## Screening crystals of four elements by volume per atom

This section searches 14 crystals of four elements for a volume per atom of 18.2 Å³ within 0.6 Å³. Each candidate is calculated in turn with LDA in GPAW.

Each candidate comes with a known mean atomic mass, collected in the table below.

| candidate | structure | mean atomic mass (u) |
|---|---|---|
| NbSnPb2O6 | P4/mmm | 72.20 |
| YAl2GaN4 | P3m1 | 33.58 |
| Al2GaInS6 | R3 | 43.09 |
| BaZnAsF | P4/nmm | 74.16 |
| Al3GaTe2Se2 | P3m1 | 70.48 |
| MgCd2Te2S | I-4m2 | 89.40 |
| Ni2PdPtSi4 | Pm | 66.40 |
| Zr2Te2SeS | P3m1 | 91.45 |
| WMoSi2Ge2 | Amm2 | 80.20 |
| Li2Bi2Se3S | Imm2 | 87.60 |
| WMoSe2S2 | P-6m2 | 83.64 |
| HfAl2CdO6 | P-3m1 | 44.09 |
| Zr2Si4Ge3C3 | P3m1 | 45.73 |
| Ba4HfSnO8 | C2/m | 69.61 |

Earlier results establish a rule that holds for crystals of four elements: the mean atomic mass and the volume per atom mostly rise together. This rule steers the search. The first candidate is HfAl2CdO6, and its volume per atom comes out as 10.9 Å³. We continue with Ni2PdPtSi4, whose mean atomic mass is higher at 66.40 u, because the last result is too low. This yields 13.1 Å³. This is too low, so we turn to a crystal with a higher mean atomic mass: WMoSe2S2, with 83.64 u, which gives 18.1 Å³. The value lies within the tolerance, so this is the crystal in question and no further candidates need checking.